Which of the 10 crystals that contain tellurium has an effective electron mass of 0.436 mₑ, to within 0.020 mₑ? Calculations with GLLB-SC in GPAW 26.7.0 answer this, taking one candidate at a time. The geometries were taken from a prior relaxation with PBE.

Earlier calculations give the following values of minimum direct gap for the candidates.

| candidate | structure | minimum direct gap (eV) |
|---|---|---|
| ZnCdHgTe3 | P3m1 | 0.40 |
| Zn3Te2S | Cm | 1.19 |
| CdPbTe2 | R3m | 2.06 |
| Pb2TeS | Pm | 1.23 |
| CaPbTe2 | P4/mmm | 1.81 |
| BeCd2TeSe2 | P3m1 | 1.76 |
| ZnCdHgTe3 | Cm | 0.55 |
| Ge3TeSeS | P3m1 | 0.98 |
| TiTl2CdTe4 | I-42m | 2.06 |
| BaMgTeS | R3m | 3.67 |

The choice is guided by earlier results for crystals that contain tellurium, in which a larger minimum direct gap was mostly accompanied by a larger effective electron mass.

The first run, on Ge3TeSeS, yields 0.291 mₑ. Since the value lies below the target, BeCd2TeSe2 is chosen for its larger minimum direct gap of 1.76 eV. It yields 0.132 mₑ. Contrary to the guide, BeCd2TeSe2 moves the result away from the target. The minimum direct gap is therefore not the only factor, and the search goes on. Since the value lies below the target, BaMgTeS is chosen for its larger minimum direct gap of 3.67 eV. It yields 0.448 mₑ. This crystal is the one sought, and the search ends after three runs.